The task is to find the strain along [1-100] under uniaxial stress that brings the volume per atom of SrTiO3 (P6_3/mmc) to 12.282 Å³, within 0.008 Å³. Calculations with r2SCAN in the unnamed code answer it. We restrict the search to -1, 0, +1 and +2 %, since the setup allows runs at these settings only.

The first run, at 0 %, gives 12.335 Å³. The result so far is too high. Since stretching a crystal usually gives it more volume, the search moves to −1 %, which gives 12.277 Å³.

That meets the tolerance, and the search for 12.282 Å³ ends here. By interpolation, the setting for exactly 12.282 Å³ is about −0.91 %.